Calculations with HSE06 in the unnamed plane-wave code are used to identify which of 10 germanium-doped crystals has a change in volume per atom of 3.780 %, to within 0.100 %. They are done one candidate at a time.

The distance to the site's neighbours of each candidate is known from earlier calculations and is listed in the following table.

\begin{tabular}{lrrr}
\hline
candidate & crystal structure & defect & mean distance to neighbours (Å) \\
\hline
InP & rock salt & Ge-doped, cell of 32 atoms & 2.8471 \\
AlB2 & P6/mmm & Ge-doped, cell of 24 atoms & 2.4527 \\
TaNb3Al12 & P2/m & Ge-doped, cell of 32 atoms & 2.8215 \\
Al2Ru & I4/mmm & Ge-doped, cell of 48 atoms & 2.7962 \\
Nb2C & CdI2 type & Ge-doped, cell of 27 atoms & 2.3875 \\
Ta2GaC & P6\_3/mmc & Ge-doped, cell of 32 atoms & 2.9504 \\
SiO2 & C2/c & Ge-doped, cell of 24 atoms & 1.7260 \\
Ir & fcc & Ge-doped, cell of 27 atoms & 2.6894 \\
Au & fcc & Ge-doped, cell of 27 atoms & 2.9086 \\
V2GaC & P6\_3/mmc & Ge-doped, cell of 32 atoms & 2.7786 \\
\hline
\end{tabular}

Since earlier results for germanium-doped crystals show that a larger distance to the site's neighbours mostly comes with a smaller change in volume per atom, the candidates are chosen with this in mind.

We begin with Ge-doped InP, which gives 1.013 %. Too low. We move to a smaller distance to the site's neighbours and take Ge-doped Nb2C, whose distance to the site's neighbours is 2.3875 Å. The result is 3.734 %. The result falls within the tolerance, and the search among the crystals stops here after two runs.